# Finding a crystal with a chosen formation energy among crystals that contain aluminium

Problem: among 13 crystals that contain aluminium, find one with a formation energy within 0.0600 eV/atom of -1.6501 eV/atom. Method: PBEsol, in VASP 6.6.1, calculating one candidate after another.

From earlier calculations we already know the volume per atom of every candidate. These values are collected in the following table.

\begin{tabular}{lrr}
\hline
candidate & structure & volume per atom (Å³) \\
\hline
AlGa3In2Sb6 & P31m & 30.6 \\
YAl2N3 & P3m1 & 12.7 \\
ScAlBi2O6 & R3m & 12.6 \\
Al4InSb5 & R3m & 30.3 \\
AlAg3 & Cu3Au type & 16.2 \\
Al3Cu & Cmmm & 14.7 \\
Al2Ga2AsP3 & Amm2 & 20.9 \\
Sc5AlGaN7 & Cm & 10.6 \\
ScAlP2 & P4/mmm & 17.3 \\
AlGa3AsP3 & P3m1 & 20.8 \\
AlGa4P5 & I-4 & 20.2 \\
CaAl2Ga2 & P-3m1 & 21.9 \\
Al4In4Bi4AsP3 & Imm2 & 28.6 \\
\hline
\end{tabular}

Among crystals that contain aluminium, a larger volume per atom mostly goes with a higher formation energy, according to earlier results. This helps us choose the next candidate.

1. The first candidate is CaAl2Ga2, and its formation energy comes out as -0.1777 eV/atom.
2. We are above the target, so we move to Sc5AlGaN7, with a smaller volume per atom of 10.6 Å³. Its result is -1.6593 eV/atom.

The result fits the target of -1.6501 eV/atom, so this is the crystal we wanted. In all, the search took two runs.